Step by step: setting the strain normal to the plane of PbZrO3 (Amm2) with the biaxial strain in the (010) plane

For PbZrO3 (Amm2), we want to find the biaxial strain in the (010) plane at which the strain normal to the plane comes to −0.645 %, within 0.100 %. We answer this with calculations using LDA in CP2K. It helps to know from the start that runs are possible only at -1.6, -0.8, +0.8 and +1.6 % and at no setting in between.

To start, we run the calculation at −0.8 %. It gives 0.653 %. At this point the result is too high. Here a basic fact helps us: a crystal that is stretched in a plane usually gets thinner across it. Following it, we choose +0.8 % for the next run and obtain −0.642 %. This is within the tolerance, so we stop. In total the search needed two runs.